Using CP2K 2026.2 with PBEsol, the lattice parameter a is calculated for one candidate at a time, to find which of 10 crystals of space group Imm2 that contain arsenic has a value of 4.2486 Å, within 0.0100 Å.

For every candidate, the mean atomic mass is already available, as shown below.

| candidate | mean atomic mass (u) |
|---|---|
| In5As4P | 90.48 |
| TaNbAsP | 94.94 |
| Al2Ga3Sb4As | 82.51 |
| AlIn2As2P | 72.91 |
| Al5As4P | 46.56 |
| GaIn2SbAs2 | 95.16 |
| AlIn2As3 | 80.23 |
| In3Sb2As | 110.48 |
| GaSb2As2P | 82.34 |
| Al6GaAs6P | 50.87 |

The choice of candidates was guided by a trend seen in earlier results for crystals of space group Imm2 that contain arsenic: those with a higher mean atomic mass mostly have a larger lattice parameter a. The first candidate is GaIn2SbAs2, and its lattice parameter a comes out as 4.3509 Å. The result lies above the target, so In5As4P is tried next, as its mean atomic mass is lower (90.48 u). It gives 4.3078 Å. A linear estimate points to a mean atomic mass of about 84.05 u. Among the remaining crystals, Al2Ga3Sb4As is closest (82.51 u). For it, 4.3178 Å is found. With Al2Ga3Sb4As, the value moved away from the target instead of closer, which shows that the mean atomic mass does not decide everything. The search therefore continues. Since the result is above the target, a crystal with a lower mean atomic mass is chosen next. This is AlIn2As3, whose mean atomic mass is 80.23 u, and it gives 4.2427 Å. This is within the tolerance of the target, so this crystal is the one that was looked for.